Dependence of the mean nearest-neighbour distance of W2MoSi6 (C222) on biaxial strain in the (100) plane

Calculations with PBEsol, performed in VASP 6.6.1, are used to determine the biaxial strain in the (100) plane at which W2MoSi6 (C222) attains a mean nearest-neighbour distance of 2.5794 Å, within 0.0020 Å. The setting can take only the values 0, +0.5, +1 and +1.5 %, and no others are available for calculation.

The first run, at 0 %, gives 2.5561 Å. At this stage the result was too low. It is known that stretching a crystal usually moves its atoms apart. Accordingly, the search moved to +1 %, where the calculated value was 2.5743 Å. A linear estimate from the last two runs places the target near +1.28 %. The closest available setting is +1.5 %, which gives 2.5833 Å. For +1.5 % the result was 2.5833 Å, the closest obtained to the target of 2.5794 Å. It nevertheless lies outside the tolerance, as does the result for the other neighbouring setting, and no setting between +1 % and +1.5 % is available. Linear interpolation between them gives about +1.28 %.